For SnPbAs2 (R3m), the pressure giving a density of 6.069 g/cm³, within 0.040 g/cm³, was sought. The runs used PBE+D3(BJ) in VASP 6.6.1. Runs were available for 0, 1, 2 and 4 GPa, and only for these.

The first run, at 0 GPa, gave 5.852 g/cm³. 1 GPa was run next and gave 6.072 g/cm³. It lay on the side indicated by physics, since pressure raises the density and the value so far had been too low.

With this the target of 6.069 g/cm³ was met within the tolerance, and the search stopped. Interpolation between the runs put exactly 6.069 g/cm³ at about 0.99 GPa.